This section records a search among 12 crystals that contain zinc for one with a formation energy of −0.42 eV/atom, with a tolerance of 0.08 eV/atom. Candidates are calculated one after another with SevenNet-l3i5 using SevenNet 0.13.0. Values of the volume per atom for all candidates, obtained in earlier calculations, are collected in the table below.

```json
[
  {"candidate": "ZnGeO3", "structure": "R3c", "volume per atom (Å³)": 10.0},
  {"candidate": "ZnS", "structure": "wurtzite", "volume per atom (Å³)": 20.3},
  {"candidate": "MgZnSn2O4", "structure": "P3m1", "volume per atom (Å³)": 15.8},
  {"candidate": "ZnCdGe2O6", "structure": "R3", "volume per atom (Å³)": 11.1},
  {"candidate": "Mg3ZnO4", "structure": "R-3m", "volume per atom (Å³)": 9.8},
  {"candidate": "Zn2Cd3Te5", "structure": "R3m", "volume per atom (Å³)": 33.6},
  {"candidate": "ZnSe", "structure": "wurtzite", "volume per atom (Å³)": 23.7},
  {"candidate": "MgZnF4", "structure": "I4_1md", "volume per atom (Å³)": 11.8},
  {"candidate": "MgZn5O6", "structure": "P3m1", "volume per atom (Å³)": 12.4},
  {"candidate": "Zn3CdHgSe5", "structure": "Imm2", "volume per atom (Å³)": 26.2},
  {"candidate": "MgZnNi", "structure": "Imma", "volume per atom (Å³)": 14.6},
  {"candidate": "Mg2ZnO3", "structure": "P6_3/mmc", "volume per atom (Å³)": 11.5}
]
```

For crystals that contain zinc, previous results indicate that the volume per atom and the formation energy tend to rise together, a larger volume per atom mostly accompanying a higher formation energy. The next candidate is chosen with this in mind.

The first candidate is MgZnSn2O4, with a formation energy of −1.42 eV/atom. The value is too low. A crystal with a larger volume per atom is taken next, ZnSe (23.7 Å³), and gives −0.71 eV/atom. A linear estimate from the last two results places the target at a volume per atom of about 26.9 Å³. The nearest remaining candidate is Zn3CdHgSe5, at 26.2 Å³, which yields −0.58 eV/atom. The result is below the target, which points to a crystal with a larger volume per atom. Zn2Cd3Te5, whose volume per atom is 33.6 Å³, gives −0.46 eV/atom. The search therefore ends here, after four runs, with this crystal as the answer.